The aim is to find, among 8 crystals of space group P-6m2 that contain sulfur, a crystal whose elastic constant C11 comes to 188.67 GPa within 4.00 GPa. The elastic constant C11 of one candidate at a time is calculated with PBEsol in VASP 6.6.1.

Earlier calculations supply the formation energy of the candidates, and the table below gathers these values.

```
candidate  formation energy (eV/atom)
Y2Se2S                         -1.696
MgPbSeS                        -0.872
Y4As2S3                        -1.655
Na2Be3S4                       -0.937
Ni2SeS                         -0.323
Ba3SeS2                        -2.071
YNbSN2                         -1.504
AlGaIn2S6                      -0.637
```

The choice of candidates followed a trend seen in earlier results for crystals of space group P-6m2 that contain sulfur, where a higher formation energy mostly comes with a higher elastic constant C11. The search starts with AlGaIn2S6, whose elastic constant C11 comes out at 117.00 GPa. The result is too low. A crystal with a higher formation energy is chosen next, namely Ni2SeS, with -0.323 eV/atom, and the calculation gives 191.47 GPa. This crystal is the one that was looked for, and the search stopped here.